### Matching a target longitudinal speed of sound within a set of crystals that contain platinum

The question here is which of 9 crystals that contain platinum has a longitudinal speed of sound of 2.485 km/s to within 0.100 km/s. We calculate the longitudinal speed of sound candidate by candidate with PBEsol, using VASP 6.6.1.

For reference, the table below lists the volume per atom of each candidate, taken from earlier calculations.

| candidate | structure | volume per atom (Å³) |
|---|---|---|
| K2PtI4 | P4/mmm | 41.0 |
| PtSn3SeS7 | R3m | 23.0 |
| HgPt3O6 | Cmmm | 11.9 |
| Pt3Ge | Cu3Au type | 15.0 |
| HfPtGe | half-Heusler | 18.9 |
| TiPt2 | Cmmm | 14.9 |
| Ti2Pt2SiGe | P-4m2 | 16.9 |
| PdPtAs4 | P2_1/c | 17.9 |
| Cs2PdPt2S4 | C2/m | 26.3 |

Earlier work on crystals that contain platinum shows that their volume per atom and longitudinal speed of sound mostly move in opposite directions: a larger volume per atom tends to mean a lower longitudinal speed of sound. This informs our choice.

The search starts with TiPt2, which gives 4.869 km/s. This is too high, so we turn to a crystal with a larger volume per atom: Cs2PdPt2S4, whose volume per atom is 26.3 Å³. It gives 2.435 km/s. The result falls within the tolerance, so this is the crystal the search was after.